For Ag5Hg4 (I4/mmm), the question is which share of Ag replaced by Pd gives a formation energy of -0.0767 eV/atom within 0.0090 eV/atom. Each run is an r2SCAN calculation in VASP 6.6.1. The entries for this crystal cover 0, 20, 60, 80 and 100 % and no other settings.

The search begins at 80 % with a result of -0.1152 eV/atom. Below target, direction unknown: a run at 20 % gives -0.0027 eV/atom. Drawing a straight line through the last two runs puts the target near 59 %. The closest available setting is 60 %, which gives -0.0829 eV/atom. This value is close enough to -0.0767 eV/atom, so no further runs are needed. Total: three runs.

The table below gives every run in the order it was made.

```
share replaced (%),formation energy (eV/atom)
80,-0.1152
20,-0.0027
60,-0.0829
```